Which of these 14 crystals of space group P3m1 has an elastic constant C33 of 133 GPa, within 10 GPa? We find out by calculating elastic constant C33 for one candidate after another with MACE-MPA-0+D3(BJ) in MACE.

The table below collects the mean nearest-neighbour distance of the candidates, as found in earlier calculations.

| candidate | mean nearest-neighbour distance (Å) |
|---|---|
| MgZnCd2S4 | 2.4358 |
| CeSO | 2.4569 |
| Al6In2Te2Se3S3 | 2.5166 |
| Zn5HgS6 | 2.3460 |
| InSiCN | 1.8973 |
| Mg2ZnTe2S | 2.5877 |
| LaScO3 | 2.1873 |
| Al4GaInN6 | 1.9124 |
| Hf3PtSe5S3 | 2.5622 |
| Hf2Se3S | 2.6204 |
| Al2GaIn3N6 | 1.9974 |
| Zr2Se3S | 2.6461 |
| BiSbTe2 | 3.0466 |
| Zn2Cd2TeSe2S | 2.5077 |

In crystals of space group P3m1, the trend from earlier results is that the elastic constant C33 is mostly lower where the mean nearest-neighbour distance is larger. We'll let that guide the choice. Our first calculation is for Al2GaIn3N6, and it gives 284 GPa. Too high. Next is MgZnCd2S4, whose mean nearest-neighbour distance is larger at 2.4358 Å, and it gives 104 GPa. From a straight line through the last two results, the target sits at about 2.3652 Å in mean nearest-neighbour distance. Nearest of the remaining candidates is Zn5HgS6 (2.3460 Å), which gives 139 GPa. This crystal fits, and the search ends after three runs.